This search goes through 11 crystals of space group P31m to find a Young's modulus of 83.1 GPa, within 6.0 GPa. We calculate the Young's modulus with PET-OMat-S in UPET for one crystal at a time. The following table collects the mean nearest-neighbour distance of the candidates, as earlier calculations give it.

\begin{tabular}{lr}
\hline
candidate & mean nearest-neighbour distance (Å) \\
\hline
Al2GaIn3Sb3As3 & 2.649 \\
AlGa2In3N6 & 1.986 \\
Cd2BiAsSe6 & 2.672 \\
Ga5InAs3P3 & 2.440 \\
AlIn5N6 & 2.063 \\
AlGa2In3As6 & 2.538 \\
Y3Al2InN6 & 2.041 \\
Y3TiCd5Si6 & 2.671 \\
AlGa2In3P6 & 2.432 \\
Al6P5N & 2.187 \\
Hf2TaSi9C12 & 1.936 \\
\hline
\end{tabular}

To choose among the candidates, the search uses what earlier results show for crystals of space group P31m, namely that a larger mean nearest-neighbour distance mostly comes with a lower Young's modulus. Starting with Al2GaIn3Sb3As3, we find a Young's modulus of 56.1 GPa. A smaller mean nearest-neighbour distance should raise the value, so we try AlGa2In3As6 (2.538 Å) and find 74.3 GPa. The last two points, on a straight line, place the target near a mean nearest-neighbour distance of 2.484 Å. We choose Ga5InAs3P3, whose mean nearest-neighbour distance of 2.440 Å comes closest, and obtain 94.6 GPa. The search ends here without a match. The results so far, together with the rule that guides the search, place the wanted crystal at a mean nearest-neighbour distance between 2.440 Å and 2.538 Å, but none of the untried candidates falls in that range. The closest result is that of AlGa2In3As6, at 74.3 GPa.